Out of 13 films with (001) faces, we want the one with an electron affinity of 0.989 eV, within 0.200 eV. Calculations use PBE in GPAW and treat one candidate at a time.

Earlier calculations give the mean nearest-neighbour distance of each candidate, as listed in the table below.

```
candidate       crystal structure                     film  mean nearest-neighbour distance (Å)
KF(001)                 rock salt                    5.4 Å                               2.6528
AgCl(001)               rock salt                   14.0 Å                               2.7837
Nb3N5(001)                   Cmcm                    5.2 Å                               1.9309
CdSnO3(001)                  Pnma                   11.1 Å                               2.1122
CsCl(001)                       –  11 Å, Cs at the surface                               3.5073
PtSnSe(001)                 P2_13                    6.4 Å                               2.5401
Na2SO4(001)                  Fddd                   12.5 Å                               1.7466
Ti3S2O4(001)                    –    7 Å, S at the surface                               2.0233
MgTi2O5(001)                 Cmcm                   15.2 Å                               1.8709
Sr2ZrHfO6(001)             P2_1/c                   11.7 Å                               2.1223
CuAgF4(001)                P2_1/c                   11.4 Å                               1.9131
KNaTe(001)                   Pnma                    9.4 Å                               3.1722
SrTe2(001)                   Pa-3                    4.0 Å                               2.9752
```

Earlier results for films with (001) faces show that those with a larger mean nearest-neighbour distance mostly have a smaller electron affinity. We use this to decide which candidate to try next.

For Sr2ZrHfO6(001), the first crystal we calculate, the electron affinity is 2.080 eV.

That is too high, so the next candidate has a larger mean nearest-neighbour distance: PtSnSe(001), with 2.5401 Å. It gives 4.606 eV.

This is a step in the wrong direction: PtSnSe(001) moved away from the target even though the mean nearest-neighbour distance suggested otherwise. We carry on. As the result lies above the target, the search continues with CsCl(001), where the mean nearest-neighbour distance is larger at 3.5073 Å, and obtains 1.153 eV.

This crystal matches the target of 0.989 eV, and the search ends after three runs.